**Tuning the transverse speed of sound of SrSe (rock salt) by share of Se replaced by Te**

At what share of Se replaced by Te does SrSe (rock salt) have a transverse speed of sound of 2.40 km/s, within 0.02 km/s? Calculations with PBEsol in VASP 6.6.1 answer this. Calculations are available only at the following settings: 0, 25, 50, 75 and 100 %.

A first calculation at 50 % returns 2.28 km/s. Too low, and with only one point the trend is unknown. A run at 0 % gives 2.51 km/s. A straight line through the last two runs reaches the target at about 24 %. The nearest available setting is 25 %, which gives 2.39 km/s. That result meets the target of 2.40 km/s within the tolerance, so no further runs are needed.